Goal: a Fermi velocity of 10.00 ×10⁵ m/s (tolerance 0.03 ×10⁵ m/s) for ZrHfN2 (P4/mmm), by adjusting the biaxial strain in the (001) plane. Method: PBE in SIESTA. Only the settings 0, +1, +2 and +3 % are open to me for calculations.

Starting point: 0 %, result 10.32 ×10⁵ m/s.

I started at the end of the available range and got a value that was too high. That leaves only the settings on one side, and I continued with +1 %, which gave 10.24 ×10⁵ m/s.

The last step went the right way but not far enough, so I ran +2 % next. It gave 10.09 ×10⁵ m/s.

The linear estimate from the two latest runs is +2.6 %. Taking the nearest setting, +3 %, I obtained 9.93 ×10⁵ m/s.

This search stops without a setting that meets the tolerance. The target of 10.00 ×10⁵ m/s falls between the results of the adjacent settings +2 % and +3 %, and neither is close enough. The best available is +3 %, which gave 9.93 ×10⁵ m/s. A linear estimate between them places the target at about +2.6 %.